For Al2Ir (P4/mmm), the biaxial strain in the (001) plane is adjusted until the calculated density lies within 0.020 g/cm³ of 7.655 g/cm³. All runs use PBE in VASP. Runs can be performed at 0, +1, +2 and +3 %, and at no other setting.

The first run, at 0 %, gives 7.902 g/cm³. It is known that stretching a crystal usually lowers its density. With the present value too high, the next run uses +1 % and gives 7.777 g/cm³.

A straight line through the two most recent runs puts the target at roughly +2.0 %. The next run uses +2 %, the closest possible setting, and yields 7.651 g/cm³. The tolerance is met, and no further runs are needed. The search took three runs.